## Searching among crystals of three elements for a given Debye temperature

Among 9 crystals of three elements, we look for one whose Debye temperature comes to 430.73 K, allowing 20.00 K. The Debye temperature is obtained with MACE-MPA-0 in MACE 0.3.16, candidate by candidate. Each candidate has a mean nearest-neighbour distance known from earlier calculations. These values appear in the following table.

```
candidate,structure,mean nearest-neighbour distance (Å)
NiRuSi2,P2_1,2.358
Si3Ge3N8,C2,1.776
MnFe2Ni,P2/m,2.519
HfW3Si5,Cm,2.572
MnPtBi,P4_2/mmc,2.788
GaFe3O6,R3,1.987
CrMoC2,P-3m1,2.105
HfTaSi2,P4/mmm,2.607
MgAl10In,C2/m,2.856
```

For crystals of three elements, earlier results link a larger mean nearest-neighbour distance to a lower Debye temperature in most cases. The choice of the next candidate follows this rule.

1. The search starts with Si3Ge3N8. Its Debye temperature is 758.08 K.
2. Being too high, the value points to a larger mean nearest-neighbour distance. Accordingly, NiRuSi2 (2.358 Å) is calculated next, giving 492.75 K.
3. Drawing a straight line through the last two points, one expects the target at a mean nearest-neighbour distance of roughly 2.494 Å. The nearest remaining crystal is MnFe2Ni, with 2.519 Å, which yields 440.10 K.

Since this falls within the tolerance, the search is complete and this crystal is the answer.